This section searches 10 crystals that contain bromine for one whose band gap is 5.86 eV, within 0.20 eV. Each candidate is calculated in turn with HSEsol in the unnamed plane-wave code. The crystal structures had been relaxed with PBE before these calculations.

The candidates are listed below together with their known mean atomic masses.

\begin{tabular}{lrr}
\hline
candidate & structure & mean atomic mass (u) \\
\hline
Cd2BiBr & P-6m2 & 128.4 \\
Na4LiBr5 & I4/mmm & 49.8 \\
Mn2BrN & R-3m & 50.9 \\
Cs2SnBr6 & Fm-3m & 96.0 \\
Li2BrCl & R-3m & 32.3 \\
LiBr & rock salt & 43.4 \\
Rb2SnBr6 & Fm-3m & 85.5 \\
CuAg3Br4 & R-3m & 88.3 \\
Li2BrCl & P-3m1 & 32.3 \\
Cu2BiBr & P-6m2 & 104.0 \\
\hline
\end{tabular}

Since earlier results for crystals that contain bromine show that those with a higher mean atomic mass mostly have a smaller band gap, the mean atomic mass of each candidate offered a guide to where its band gap would lie.

The first candidate is Cs2SnBr6, and its band gap comes out as 2.44 eV. The result is too low. Turning to a lower mean atomic mass, the next candidate is Mn2BrN (50.9 u), which gives 0.00 eV. Contrary to the rule of thumb, Mn2BrN lies further from the target, which shows that the mean atomic mass alone does not decide the result. The search goes on. With the value too low, a candidate with a lower mean atomic mass follows. Li2BrCl (R-3m), whose mean atomic mass is 32.3 u, gives 6.07 eV. With the value too high, a candidate with a higher mean atomic mass follows. LiBr, whose mean atomic mass is 43.4 u, gives 5.98 eV. The search ends here, as this crystal is the one that was looked for.